The aim is to find which of 13 films with (10-10) faces has a surface energy of 0.41 J/m², to within 0.06 J/m². The surface energy is calculated for one candidate at a time with MACE-MPA-0+D3(BJ) in MACE.

The candidates and their mean nearest-neighbour distance, as obtained in earlier calculations, are tabulated below.

```json
[
  {"candidate": "Sn3N4(10-10)", "crystal structure": "P6_3/m", "film": "7.6 Å", "mean nearest-neighbour distance (Å)": 2.030},
  {"candidate": "ZnTe(10-10)", "crystal structure": "wurtzite", "film": "11.1 Å", "mean nearest-neighbour distance (Å)": 2.611},
  {"candidate": "AlN(10-10)", "crystal structure": "wurtzite", "film": "8.1 Å", "mean nearest-neighbour distance (Å)": 1.833},
  {"candidate": "CaMgO2(10-10)", "crystal structure": "R-3m", "film": "3.7 Å", "mean nearest-neighbour distance (Å)": 2.096},
  {"candidate": "Cs2ScCoBr6(10-10)", "crystal structure": "P-3m1", "film": "13.1 Å", "mean nearest-neighbour distance (Å)": 2.850},
  {"candidate": "Si3Ge6SnPb2(10-10)", "crystal structure": "P31m", "film": "12.4 Å", "mean nearest-neighbour distance (Å)": 2.492},
  {"candidate": "AlInCu2O4(10-10)", "crystal structure": "P-3m1", "film": "13.3 Å", "mean nearest-neighbour distance (Å)": 1.898},
  {"candidate": "RhAgO2(10-10)", "crystal structure": "P6_3/mmc", "film": "13.2 Å", "mean nearest-neighbour distance (Å)": 2.046},
  {"candidate": "InN(10-10)", "crystal structure": "wurtzite", "film": "6.1 Å", "mean nearest-neighbour distance (Å)": 2.107},
  {"candidate": "InP(10-10)", "crystal structure": "wurtzite", "film": "7.3 Å", "mean nearest-neighbour distance (Å)": 2.513},
  {"candidate": "CsICl2(10-10)", "crystal structure": "R-3m", "film": "5.4 Å", "mean nearest-neighbour distance (Å)": 2.807},
  {"candidate": "MgZnO2(10-10)", "crystal structure": "R-3m", "film": "3.5 Å", "mean nearest-neighbour distance (Å)": 1.998},
  {"candidate": "Zn2CdSe3(10-10)", "crystal structure": "P6_3mc", "film": "10.6 Å", "mean nearest-neighbour distance (Å)": 2.469}
]
```

In earlier work on films with (10-10) faces, those with a larger mean nearest-neighbour distance were mostly found to have a lower surface energy. Candidates are picked with this in mind. Starting with InP(10-10) gives a surface energy of 0.70 J/m². This is too high, so a crystal with a larger mean nearest-neighbour distance comes next: ZnTe(10-10), whose mean nearest-neighbour distance is 2.611 Å. It gives 0.37 J/m². This meets the target of 0.41 J/m² to within tolerance, and the search among the crystals ends.